Goal: which of 14 crystals that contain lead has a minimum direct gap of 0.92 eV, within 0.10 eV? Minimum direct gap calculated one candidate at a time, with HSE06 in VASP 6.6.1. Relaxation was done separately, with r2SCAN. Each candidate's mean atomic mass is already available. Here it is.

| candidate | mean atomic mass (u) |
|---|---|
| MgSnPbTe3 (P3m1) | 122.17 |
| ZrTiPb2O6 (R3m) | 64.95 |
| HfPbO3 (cubic perovskite) | 86.74 |
| HfTiPb2O6 (Imm2) | 73.68 |
| Ca2Pb (Pnma) | 95.79 |
| SiPbO3 (Amm2) | 56.66 |
| Pb2SeS (P-4m2) | 131.36 |
| Zr2SnPb3O9 (Amm2) | 71.12 |
| Ti2SnPbO6 (Amm2) | 51.76 |
| TaAlPb2O6 (P4/mmm) | 71.83 |
| HfAl2PbO6 (R32) | 53.56 |
| CdPb2Te3 (P-3m1) | 151.60 |
| Ti2GePbO6 (P4mm) | 47.16 |
| Pb5Te4Se (I4/mmm) | 162.54 |

For crystals that contain lead, a higher mean atomic mass mostly goes with a smaller minimum direct gap. That is from earlier results. We use it to pick the next candidate.

First candidate: CdPb2Te3. Minimum direct gap: 1.24 eV. Over target, so higher mean atomic mass next. Candidate Pb5Te4Se, mean atomic mass 162.54 u. Result: 0.94 eV. So this crystal meets the target of 0.92 eV. Search finished after two runs.